**Searching crystals of space group Pmmn that contain lead for a chosen lattice parameter c**

Which of 9 crystals of space group Pmmn that contain lead has a lattice parameter c of 7.951 Å, within 0.090 Å? We calculate the lattice parameter c of one candidate at a time with PBE in VASP 6.6.1. The search can draw on the mean atomic mass, known for all candidates and listed below.

| candidate | mean atomic mass (u) |
|---|---|
| SnPbTeS | 121 |
| Pd4SiPb | 110 |
| Rb3NiPb4 | 143 |
| ZnPbTeS | 108 |
| CdPbTeS | 120 |
| Pb2SeS | 131 |
| K3MnPb4 | 125 |
| GePbTeS | 110 |
| Rb2KCoPb4 | 137 |

Earlier results for crystals of space group Pmmn that contain lead show that those with a higher mean atomic mass mostly have a smaller lattice parameter c. This trend guides the choice of candidates.

We begin with Rb3NiPb4, which gives 6.384 Å.

Too low. We turn to K3MnPb4, whose mean atomic mass is lower at 125 u, and obtain 6.722 Å.

That is too low, so we pick a crystal with a lower mean atomic mass: Pd4SiPb, with 110 u. It gives 7.977 Å.

This crystal fits the target, and the search finishes after three runs.